Screening crystals of space group R-3m for a target elastic constant C33

We seek a crystal with an elastic constant C33 of 330.4 GPa, within 9.0 GPa, among 8 crystals of space group R-3m. Each candidate is calculated in turn with PET-OMat-S, using UPET.

For each candidate, earlier calculations provide the volume per atom. They are summarised below.

| candidate | volume per atom (Å³) |
|---|---|
| Na2MgMn3O8 | 11.405 |
| TiNbAl2Co4 | 12.850 |
| CoNi2Pt | 12.317 |
| CoRu3Si8 | 14.650 |
| Cu6AsP3 | 15.994 |
| CoNi6Pt | 11.573 |
| CaP2C | 27.491 |
| CoNiW4 | 15.917 |

For crystals of space group R-3m, the elastic constant C33 has mostly decreased as the volume per atom increased in earlier results. The choice of the next candidate follows this pattern.

1. The first candidate is CoNiW4. Its elastic constant C33 comes out as 261.1 GPa.
2. This result is too low. A crystal with a smaller volume per atom is taken next. This is TiNbAl2Co4, with a volume per atom of 12.850 Å³, and it gives 330.6 GPa.

This crystal is therefore the one sought, and the search ends.